The task is to find the thickness of a film with (110) faces at which YCu (CsCl type) has a density of states near the Fermi level of 0.79 states/eV per atom. A result within 0.01 states/eV per atom counts. We use PBE in SIESTA 5.4.2. Runs are possible at 7.4, 9.8, 12.3 and 14.7 Å, and at no other setting.

First try: 7.4 Å. This gives 0.87 states/eV per atom. The first run sat at the edge of the available settings. Its result was too high, so every remaining candidate lies on one side. We try 12.3 Å and get 0.79 states/eV per atom. That meets the tolerance. No further runs are needed.